The aim is to find the share of In replaced by Al at which Ga2In6Te3Se5 (Pm) has an effective hole mass of 0.22 mₑ, within 0.01 mₑ. Method: r2SCAN+D3(BJ) in VASP. The search is limited to 0, 16.7, 66.7, 83.3 and 100 %, as runs at other settings are not possible.

A run at 66.7 % yields 0.37 mₑ.

That is too high, and one run does not show which way to go. A second run at 16.7 % gives 0.26 mₑ.

The direction holds, so the next run continues to 0 %. It gives 0.22 mₑ.

This meets the target of 0.22 mₑ within the tolerance, and the search ends after three runs.